Finding the biaxial strain in the (0001) plane at which WMoSe2S2 (P3m1) reaches a set minimum direct gap

This search concerns WMoSe2S2 (P3m1): which biaxial strain in the (0001) plane gives a minimum direct gap of 1.893 eV, within 0.030 eV? Each run is an HSE06@PBE calculation in GPAW 26.7.0. These calculations start from structures that had already been relaxed with PBE+D3(BJ). We can only run the calculations at -2.4, -1.2, 0, +1.2 and +2.4 %.

We start at +2.4 % and get 1.842 eV.

The value from the first run, made at the extreme setting, is too low. With only one direction left, we take 0 % next. The result is 2.116 eV.

Since the runs at 0 % and +2.4 % bracket the target, the next setting is +1.2 %, in between. It gives 1.973 eV.

The search stops here. The results for +1.2 % and +2.4 %, adjacent settings, enclose the target of 1.893 eV, but neither is close enough. We record +2.4 %, with 1.842 eV, as the closest, and estimate by linear interpolation that the target would be reached at about +1.9 %.